Among 10 crystals that contain scandium, we seek one whose band gap equals 1.25 eV within 0.06 eV, evaluating the candidates one after another with SCAN in GPAW. Before these calculations, the structures had been relaxed with PBEsol.

For each candidate, the mean atomic mass is already available, as shown in the following table.

| candidate | mean atomic mass (u) |
|---|---|
| ScAlN2 (R-3m) | 25 |
| ScS (rock salt) | 39 |
| BaScGa8 (C2/m) | 74 |
| Sc2GeTe2Se2 (I-4m2) | 82 |
| ScSe (rock salt) | 62 |
| ScAl2In3N6 (Cm) | 44 |
| ScInN2 (P3m1) | 47 |
| ScInN2 (P4/mmm) | 47 |
| ScAl2InN4 (P4mm) | 34 |
| Sc2PdPtBi2 (R3m) | 135 |

Earlier results for crystals that contain scandium show that those with a higher mean atomic mass mostly have a smaller band gap, and this guided the choice of candidates.

The search starts with BaScGa8, for which the band gap is 0.00 eV.

To raise the result, we choose a crystal with a lower mean atomic mass, ScAlN2 at 25 u, which gives 1.23 eV.

This is the crystal that was sought, and the search ends here.